Which of these 12 crystals of four elements has a band gap of 1.50 eV, within 0.09 eV? We find out by calculating band gap for one candidate after another with LDA in GPAW 26.7.0. The atomic positions and cells were relaxed with r2SCAN first.

We already have the mean atomic mass for every candidate, listed below.

```json
[
  {"candidate": "Li2MgGeSe4 (I-42m)", "mean atomic mass (u)": 53.3},
  {"candidate": "AlAgTeS (P1)", "mean atomic mass (u)": 73.6},
  {"candidate": "Mg3CdSeS3 (R3m)", "mean atomic mass (u)": 45.1},
  {"candidate": "Ba2HfNbO6 (Fm-3m)", "mean atomic mass (u)": 64.2},
  {"candidate": "CaAu2SiS4 (I222)", "mean atomic mass (u)": 73.8},
  {"candidate": "AlB2PN2 (I-4m2)", "mean atomic mass (u)": 17.9},
  {"candidate": "Al2GaB3N6 (P31m)", "mean atomic mass (u)": 20.0},
  {"candidate": "AlCd2AgSe4 (I-42m)", "mean atomic mass (u)": 84.4},
  {"candidate": "Zr3HfC2N2 (Cmmm)", "mean atomic mass (u)": 63.0},
  {"candidate": "Zn3CdSeS3 (R3m)", "mean atomic mass (u)": 60.5},
  {"candidate": "TiTa4WC6 (C2/m)", "mean atomic mass (u)": 85.6},
  {"candidate": "In4AsPN2 (I-42m)", "mean atomic mass (u)": 74.1}
]
```

For crystals of four elements, a higher mean atomic mass has mostly gone with a smaller band gap in earlier results, so that's a useful guide here.

1. We start with TiTa4WC6, and its band gap comes out at 0.00 eV.
2. Too low. Next is Li2MgGeSe4, whose mean atomic mass is lower at 53.3 u, and it gives 1.56 eV.

So the search stops here: this crystal is the one, found after two runs.